This entry determines the biaxial strain in the (110) plane at which BaSr2Nb3O9 (P4/mmm) attains a volume per atom of 13.99 Å³, within a tolerance of 0.02 Å³. The calculations use PET-OMat-S and were run in UPET. It should be understood that results can be obtained solely at 0, +0.8, +1.6 and +2.4 %.

The search begins at +1.6 %, where the value obtained is 14.13 Å³. The value obtained so far is too high. Since stretching a crystal usually gives it more volume, the next run is made at +0.8 %, which gives 14.00 Å³. This result agrees with the target of 13.99 Å³ within the tolerance, and the search ends after two runs.